Searching crystals of three elements for the desired minimum direct gap

This section follows a search through 8 crystals of three elements for a minimum direct gap of 2.3 eV, with a tolerance of 0.2 eV, where each candidate was calculated in turn with HSE06@PBE in GPAW 26.7.0. The crystal structures used here had been relaxed beforehand with r2SCAN. The candidates are listed below together with their mean atomic mass, known in advance.

| candidate | structure | mean atomic mass (u) |
|---|---|---|
| Na3NbS4 | I-43m | 36.3 |
| SrZrO3 | Pnma | 45.4 |
| SrCaSi | Pnma | 51.9 |
| NbRuSb | half-Heusler | 105.2 |
| Au3PS3 | R3c | 102.6 |
| WGeO4 | Pnna | 53.4 |
| YInN2 | P2_1/m | 57.9 |
| K3SiF7 | P4/mbm | 25.3 |

For crystals of three elements, previous results indicate that the minimum direct gap is mostly smaller when the mean atomic mass is higher, and the search made use of this.

Starting with Au3PS3, the calculation yields 2.6 eV.

To bring the value down, the search moves to a higher mean atomic mass and takes NbRuSb (105.2 u), which gives 2.4 eV.

This is the crystal the search was looking for, so no further candidates were examined.